### The strain along [100] under uniaxial stress required for a target density in Mo4Se7S (Pm)

The aim was to find the strain along [100] under uniaxial stress for which the density of Mo4Se7S (Pm) equals 6.65 g/cm³ within 0.01 g/cm³. All runs used r2SCAN+D3(BJ) in the unnamed plane-wave code. Calculations are available only at the following settings: -2, -1, 0, +1 and +2 %.

The search started at -2 % with a result of 6.73 g/cm³. It is known that stretching a crystal usually lowers its density. As the value so far was too high, the search moved to -1 %, where the result was 6.69 g/cm³. From a linear estimate based on the last two runs, the target should be reached near 0.0 %. The run at 0 %, the nearest available setting, gives 6.65 g/cm³. The result is within the tolerance, so no further runs were required.